This section follows a search for the strain along [010] under uniaxial stress that gives Li2BeSiO4 (Pc) a volume per atom of 8.89 Å³, within 0.01 Å³, the volume per atom being calculated with PBEsol in VASP. It should be kept in mind that the available settings are restricted to 0, +0.75, +1.5 and +2.25 %, and no calculation can be performed between or beyond them.

The search opens with a run at 0 %, which gives 8.86 Å³. It is known that stretching a crystal usually gives it more volume. With the current value too low, this fixes the side on which the search must continue, and the run with +0.75 % returned 8.89 Å³. That is close enough to 8.89 Å³, so no further run is needed.